Candidates from 11 crystals of space group P6_3/mmc are calculated one by one with r2SCAN in VASP until one has a minimum direct gap of 2.431 eV within 0.090 eV. Structural relaxation was carried out beforehand with PBEsol. The known mean atomic mass of the candidates is as follows:

| candidate | mean atomic mass (u) |
|---|---|
| Na2S | 26 |
| MgF2 | 21 |
| LiInO2 | 38 |
| AlInSe3 | 76 |
| Zn2AlInO5 | 39 |
| LiNbO2 | 33 |
| CsLiSe2 | 74 |
| HgP2 | 88 |
| NaNbSe2 | 68 |
| NaS | 28 |
| Ge | 73 |

Since earlier results for crystals of space group P6_3/mmc show that a higher mean atomic mass mostly goes with a smaller minimum direct gap, the choice follows this trend. For the first candidate, MgF2, the minimum direct gap is 6.543 eV. Since the result is too high, we turn to a higher mean atomic mass and take AlInSe3 (76 u). It gives 0.385 eV. A lower mean atomic mass should raise the result, so Zn2AlInO5 (39 u) is calculated next, giving 2.183 eV. Linearly, the last two results point to a mean atomic mass of about 34 u. Among the remaining candidates, LiNbO2 (33 u) is closest. It gives 1.818 eV. LiNbO2 moved away from the target despite the rule of thumb, showing that the mean atomic mass does not decide alone. The search continues. A lower mean atomic mass should raise the result, so Na2S (26 u) is calculated next, giving 2.506 eV. This is the crystal sought, and the search ends.